The task: find, among 12 crystals of space group I-42m that contain sulfur, one with a band gap of 1.506 eV, to within 0.080 eV. Each candidate is calculated separately with LDA in GPAW. Before these calculations, the structures had been relaxed with r2SCAN.

The table below gives the mean atomic mass of all candidates. These values are known beforehand.

```json
[
  {"candidate": "Cu2HgSnS4", "mean atomic mass (u)": 71.8},
  {"candidate": "Mg2InAgS4", "mean atomic mass (u)": 49.9},
  {"candidate": "Li2GaInS4", "mean atomic mass (u)": 40.8},
  {"candidate": "KMg2InS4", "mean atomic mass (u)": 41.3},
  {"candidate": "Li2CdSnS4", "mean atomic mass (u)": 46.7},
  {"candidate": "Cu2AgSbS4", "mean atomic mass (u)": 60.6},
  {"candidate": "Mg2ZnHgS4", "mean atomic mass (u)": 55.4},
  {"candidate": "GaInAu2S4", "mean atomic mass (u)": 88.3},
  {"candidate": "Li2GePbS4", "mean atomic mass (u)": 52.7},
  {"candidate": "Ag3PS4", "mean atomic mass (u)": 60.4},
  {"candidate": "CdAu2SnS4", "mean atomic mass (u)": 94.2},
  {"candidate": "BaAg2GeS4", "mean atomic mass (u)": 69.2}
]
```

In crystals of space group I-42m that contain sulfur, mean atomic mass and band gap mostly move in opposite directions: a higher mean atomic mass goes with a smaller band gap. Earlier results show this, and we use it here. We start with GaInAu2S4. The result is 0.000 eV. Too low. We move to a lower mean atomic mass and pick Ag3PS4, whose mean atomic mass is 60.4 u. This gives 0.777 eV. Below the target. Next candidate: Mg2InAgS4, with a lower mean atomic mass of 49.9 u. Result: 1.477 eV. So this is the crystal we were looking for.